This page tracks a search: what biaxial strain in the (001) plane brings the density of Hf3NbO8 (P-4m2) to 9.20 g/cm³, to within 0.03 g/cm³? The calculations use PET-OMat-S in UPET. We can run the calculations only at -2, -1, 0, +1 and +2 %.

Our first run uses 0 % and returns 9.36 g/cm³. So far the result is too high. We know that stretching a crystal usually lowers its density, so the next run uses +1 % and gives 9.22 g/cm³. That is close enough to the target of 9.20 g/cm³, and the search ends.